PBE calculations in VASP 6.6.1 are used to find the biaxial strain in the (0001) plane at which ScAlBi2O6 (R3) has a band gap of 2.949 eV, to within 0.005 eV. Calculations can be done at 0, +1, +2 and +3 % only.

Run 1 at +2 % yields 2.897 eV. Too low. One run does not show which way to go, so a second run is made at +3 %: 2.854 eV. A straight line through the last two runs reaches the target at about +0.8 %. Nearest available setting: +1 %, giving 2.921 eV. On a straight line through the last two runs, the target falls at about +0.2 %. The run at 0 %, closest to that, gives 2.948 eV. This meets the target within the tolerance, and no further runs are needed.